For LuZnAgP2 (P3m1) I looked for the strain along [0001] under uniaxial stress that gives a density of 7.560 g/cm³, accepting a deviation of up to 0.005 g/cm³. The calculations were done with PBEsol in VASP. Only the following settings can be run: -1, 0, +1 and +2 %.

Starting point: 0 %, with a result of 7.524 g/cm³. The value so far is too low. Since stretching a crystal usually lowers its density, I moved to -1 %, which gave 7.561 g/cm³. That is within tolerance, so I stopped there. For exactly 7.560 g/cm³, interpolation between the runs gives roughly -0.97 %.